A wanted shear modulus among crystals that contain aluminium

Among 10 crystals that contain aluminium, the one with a shear modulus of 33.11 GPa, within 0.30 GPa, is sought. The shear modulus is calculated for one candidate at a time, with GFN1-xTB in tblite.

For each candidate, volume per atom has already been calculated. The results are given in the table.

```
candidate	volume per atom (Å³)
Al2Ga4As3P3 (C2)	22.516
Al2Ga2AsP3 (Fmm2)	22.016
Al5InAsP5 (R3)	22.217
Al7GaP8 (Pm)	21.574
Al2Ga2SbAsP2 (Pm)	23.176
Al3Ga3As2P4 (Cm)	22.122
Al2Ga2SbAsP2 (C2)	23.105
Al5As4P (R3m)	21.581
Al2In3AsP4 (Cm)	24.026
Al2Ga2SbAs3 (C2)	23.865
```

For crystals that contain aluminium, earlier results indicate that a larger volume per atom mostly goes with a lower shear modulus. The candidates are chosen with this in mind. For Al2Ga2SbAsP2 (Pm), taken first, a shear modulus of 30.62 GPa is found. The result is too low. A smaller volume per atom is therefore sought. Al2Ga4As3P3 is chosen (22.516 Å³), and it gives 33.21 GPa. This crystal is accordingly the one looked for, and no further crystals are examined.